I looked for a crystal with a minimum direct gap of 2.085 eV, within 0.040 eV, among 8 crystals that contain tin, working through them one at a time with SCAN in GPAW. For the structures, I took the ones previously relaxed with LDA. The mean atomic mass was known beforehand for all candidates, and I have listed it in the table below.

```
candidate	structure	mean atomic mass (u)
SnO2	fluorite	50.24
Zr2SnPbO6	Pmm2	60.44
Tl2SnBiAsS6	P3	91.25
ZrSnO3	cubic perovskite	51.59
Si2Ge3Sn	Imm2	65.46
ScTaSn2O6	P4/mmm	55.93
Li2SnBiAsS6	P3	55.35
RbKSn2O3	R-3m	58.57
```

The choice was guided by earlier results for crystals that contain tin, where those with a higher mean atomic mass mostly have a smaller minimum direct gap.

1. The first candidate was RbKSn2O3, with a minimum direct gap of 1.158 eV.
2. This was too low, which called for a lower mean atomic mass. I chose ZrSnO3 at 51.59 u, and the result was 2.078 eV.

This is therefore the crystal the search was meant to find, reached after two runs.